Goal: a lattice parameter a of 2.3814 Å (tolerance 0.0009 Å) for MnCo2 (CdI2 type), by adjusting the pressure. Method: LDA in VASP. Only the settings 0, 2.5, 5 and 7.5 GPa are open to me for calculations.

I started at 0 GPa and obtained 2.3934 Å.
So far the result is too high. It is known that pressure usually shortens the lattice parameters. On that basis I continued with 2.5 GPa, which gave 2.3873 Å.
From a straight line through the last two runs I expected the target near 4.9 GPa. The run at 5 GPa, the nearest setting, gave 2.3814 Å.
The result lies within the tolerance of the target, so no further runs are needed.